**Finding the strain along [100] under uniaxial stress that gives Li5TaO5 (C2/m) a target uniaxial stress**

We want the strain along [100] under uniaxial stress at which Li5TaO5 (C2/m) has a uniaxial stress of 1.110 GPa, to within 0.200 GPa. The runs use PBE in VASP. The available settings are -1.6, -0.8, +0.8 and +1.6 %. There are no runs at any other setting.

We start at +1.6 %. That gives 2.204 GPa.

Current value: too high. The physics says that more stretching needs more tensile stress, so the next setting is +0.8 %, and it yields 1.121 GPa. This lies within the tolerance of the target, and the search is done.